Memo: strain along [0001] under uniaxial stress needed to reach a target mean nearest-neighbour distance for Ga3AlN4 (P3m1)

Question: at which strain along [0001] under uniaxial stress does the mean nearest-neighbour distance of Ga3AlN4 (P3m1) reach 1.930 Å, within 0.001 Å? Calculations with PET-MAD-S 1.6 in UPET 0.3.1 are used to answer it. Runs are available only at -1.6, -0.8, 0, +0.8 and +1.6 %.

Starting at -0.8 % yields 1.921 Å. So far the value is too low, and stretching a crystal usually moves its atoms apart. On that basis 0 % is next. Outcome: 1.924 Å. Drawing a straight line through the last two results puts the target near +1.60 %. At +1.6 %, the nearest setting available, the result is 1.930 Å. The result meets the target (1.930 Å) within tolerance. Search complete.